**Screening crystals of three elements for a chosen band gap**

There are 13 crystals of three elements to choose from. We want a band gap of 5.59 eV, with a tolerance of 0.30 eV. The unnamed code computes one candidate at a time with HSE03. Before these calculations, the structures had been relaxed with PBEsol. For every candidate, the mean atomic mass is already known. It is listed below.

| candidate | structure | mean atomic mass (u) |
|---|---|---|
| CaSO4 | Pmn2_1 | 23 |
| Ga2SbP | R3m | 73 |
| TaAlO4 | C2/c | 45 |
| HfSi2O6 | C222 | 37 |
| TaAlO4 | Cmc2_1 | 45 |
| Ce3ZrO8 | C2/m | 53 |
| Ga2SbAs | P-4m2 | 84 |
| Sc2ZnO4 | spinel | 31 |
| AlGaO3 | R3c | 29 |
| Ge2Bi2Te5 | Cm | 133 |
| YTaO4 | C2/c | 56 |
| BaZrS3 | P6_3/mmc | 65 |
| CeNiAs | P6_3/mmc | 91 |

Earlier results for crystals of three elements show a pattern. Those with a higher mean atomic mass mostly have a smaller band gap. This guides the choice.

The first candidate is CeNiAs. Its band gap comes out as 0.00 eV. This is too low. So a crystal with a lower mean atomic mass comes next. That is Sc2ZnO4, with a mean atomic mass of 31 u. It gives 4.67 eV. The result lies below the target. So we move to a lower mean atomic mass. CaSO4, with 23 u, gives 7.59 eV. Draw a straight line through the last two points. It meets the target near a mean atomic mass of 28 u. AlGaO3 is closest, at 29 u, and yields 5.53 eV. This crystal is the one we were looking for. The search ends.